### Crystals that contain zinc: screening for a given minimum optical phonon frequency

This page records a search among 10 crystals that contain zinc for a minimum optical phonon frequency of 180 cm⁻¹ (tolerance 4 cm⁻¹). Calculations were done one by one with PBEsol+D3(BJ) in SIESTA. I collected the volume per atom of the candidates from earlier calculations in this table:

| candidate | structure | volume per atom (Å³) |
|---|---|---|
| Zn4CdSe3S2 | I-4m2 | 22.041 |
| ZnHgSe2 | R3m | 24.664 |
| Zn5Te2S3 | I-4m2 | 22.412 |
| ZnTe | wurtzite | 27.842 |
| Mg3ZnO4 | Cmmm | 9.314 |
| MgZnSe2 | P6_3mc | 24.077 |
| ZnSnO3 | R32 | 11.374 |
| ZnHgAsI | P3m1 | 27.908 |
| Zn3HgTe2Se2 | P3m1 | 26.645 |
| Zn2TeS | P6_3mc | 23.134 |

Among crystals that contain zinc, a larger volume per atom has mostly gone with a lower minimum optical phonon frequency in earlier results, so I let that guide which candidate to try.

The search starts at ZnTe, whose minimum optical phonon frequency is 31 cm⁻¹.

Too low. I moved to Mg3ZnO4, whose volume per atom is smaller at 9.314 Å³, and got 179 cm⁻¹.

This crystal fits the target within the tolerance, and I stopped the search after two runs.